My aim was to find the biaxial strain in the (001) plane for which the volume per atom of MgCdHF3 (Cmcm) comes to 12.671 Å³ with an accuracy of 0.009 Å³. I did this with PBEsol in VASP. Runs were possible only at 0, +0.5, +1 and +1.5 %, so I had to choose from these values.

For a starting point I chose +0.5 %. This gave 12.552 Å³.

The value so far was too low. Since stretching a crystal usually gives it more volume, I moved to +1.5 %, which gave 12.674 Å³.

Because this result is within the tolerance of the target, I did not need any further runs.